**Finding the biaxial strain in the (0001) plane that gives CuScO2 (P6_3/mmc) a chosen mean nearest-neighbour distance**

The question is at which biaxial strain in the (0001) plane the mean nearest-neighbour distance of CuScO2 (P6_3/mmc) reaches 1.912 Å. A tolerance of 0.001 Å is allowed. Calculations with rigid-ion Morse in LAMMPS answer it. Only the following settings can be computed: -3, -2, -1 and 0 %.

A run at 0 % comes first. It returns 1.918 Å. The value so far is too high. We know that stretching a crystal usually moves its atoms apart. The next setting is therefore −2 %. It gives 1.912 Å. That lies within the tolerance. The search took two runs.